We want to find, among 10 crystals that contain platinum, one with a density of states near the Fermi level of 0.28 states/eV per atom, give or take 0.02 states/eV per atom. I calculate the density of states near the Fermi level with TPSS in Quantum ESPRESSO for one candidate after the other. I should mention that the geometries were relaxed with PBEsol before these calculations were done.

The table below gives the known mean atomic mass of each candidate.

```
candidate	mean atomic mass (u)
PtS (NiAs type)	113.6
Fe3PtB2 (Fmm2)	64.0
FePt (P4/mmm)	125.5
Co2NiPtSi4 (Pm)	60.5
Ni2Pt (P-3m1)	104.2
Cu4AgPt (Pm)	92.9
Ni2PtIrSi4 (Pm)	77.1
FeCoNiPt (Pmmm)	92.1
CoNiCuPt (Pmmm)	94.1
Fe5Ni2Pt3 (P4/mmm)	98.2
```

For crystals that contain platinum, earlier results suggest that the mean atomic mass and the density of states near the Fermi level mostly rise together: a higher mean atomic mass tends to mean a higher density of states near the Fermi level. I chose the candidates with this in mind. The first candidate was CoNiCuPt, with a density of states near the Fermi level of 0.90 states/eV per atom. That is too high, so the next candidate has a lower mean atomic mass: Co2NiPtSi4, with 60.5 u. It gave 0.29 states/eV per atom. Since that is close enough to 0.28 states/eV per atom, this crystal is the one the search was meant to find, and the search ends after two runs.